### Worked exercise: finding the biaxial strain in the (0001) plane that gives WSeS (P-6m2) a chosen maximum zone-centre phonon frequency without LO shift

Problem: at which biaxial strain in the (0001) plane does the maximum zone-centre phonon frequency without LO shift of WSeS (P-6m2) reach 428.4 cm⁻¹, within 0.7 cm⁻¹? We answer this with calculations using PBE+D3(BJ) in VASP. The calculations are limited to the settings -3, -2, -1 and 0 %.

Step 1: run at 0 %. The value is 423.9 cm⁻¹. A first result below the target at the outermost setting leaves only one direction open. The search therefore turns to -2 % and finds 433.6 cm⁻¹. A linear estimate from the last two runs gives about -0.9 %. The nearest setting we can use is -1 %. There the value is 428.8 cm⁻¹. This lies within the tolerance, so we are done.

Here are all the runs in a single table. The rows follow the sequence of the work.

| strain (%) | max. phonon at Γ, no LO shift (cm⁻¹) |
|---|---|
| 0 | 423.9 |
| -2 | 433.6 |
| -1 | 428.8 |